### Share of Al replaced by Ga required for a target band gap in Al4SbAs3 (P-43m)

The question is which share of Al replaced by Ga brings the band gap of Al4SbAs3 (P-43m) to 0.6 eV, with a tolerance of 0.1 eV. It is answered with optB88-vdW calculations in VASP. The crystal structures were relaxed with PBE before these calculations. The available settings are limited to 0, 25, 50 and 100 %.

The search begins at 100 %, which gives 0.0 eV. Starting from an extreme setting gave a value that is too low. That leaves settings on one side only, and the next run, with 50 %, gives 0.3 eV. The change was in the right direction but too small. A run further on, at 25 %, gives 0.6 eV. This meets the target within the tolerance. The search ends after three runs.

All runs are summarised below in order of execution.

| share replaced (%) | band gap (eV) |
|---|---|
| 100 | 0.0 |
| 50 | 0.3 |
| 25 | 0.6 |